Among 11 films with (11-20) faces that contain arsenic, we search for one with an electron affinity of 4.168 eV within 0.040 eV, calculating each candidate separately with PBE in VASP 6.6.1. Earlier calculations give the following values of band gap for the candidates.

| candidate | crystal structure | film | band gap (eV) |
|---|---|---|---|
| In4SbAs3(11-20) | P3m1 | 6.7 Å | 0.9 |
| Al2Ga3As5(11-20) | R3m | 4.1 Å | 1.7 |
| Al2SbAs(11-20) | P3m1 | 4.2 Å | 1.7 |
| PbSbAsO6(11-20) | P312 | 10.4 Å | 2.5 |
| GaInAsP(11-20) | R3m | 10.3 Å | 0.9 |
| AlGa3Sb2As2(11-20) | P3m1 | 8.4 Å | 1.1 |
| Ga5As4P(11-20) | R3m | 4.0 Å | 1.6 |
| GaInAsN(11-20) | P3m1 | 7.4 Å | 0.3 |
| Al3GaAs3P(11-20) | R3m | 6.0 Å | 0.4 |
| GaAlAs2(11-20) | R3m | 12.2 Å | 1.0 |
| AlB2AsP2(11-20) | P3m1 | 8.7 Å | 0.5 |

For films with (11-20) faces that contain arsenic, earlier results show that a larger band gap mostly goes with a smaller electron affinity, and the choice of candidates followed this trend.

1. We start with GaAlAs2(11-20), which gives an electron affinity of 4.117 eV.
2. The result is below the target, so we choose a crystal with a smaller band gap, namely In4SbAs3(11-20) (0.9 eV). It gives 4.157 eV.

The result matches the target of 4.168 eV within the tolerance, so this crystal is the one sought.